This section determines the share of W replaced by Ta at which W2Mo (Fmmm) attains a lattice parameter a of 3.14 Å, with a tolerance of 0.01 Å. All runs use PBEsol in GPAW. Only the settings 0, 25, 50, 75 and 100 % can be computed.

Starting at 25 %, we obtain 3.17 Å. The first result is too high. A second run at 75 % is needed to see the trend, and it gives 3.19 Å. The last step went the wrong way. The next run is on the other side, at 0 %, and gives 3.15 Å. This value is close enough to the target of 3.14 Å. No further run is needed.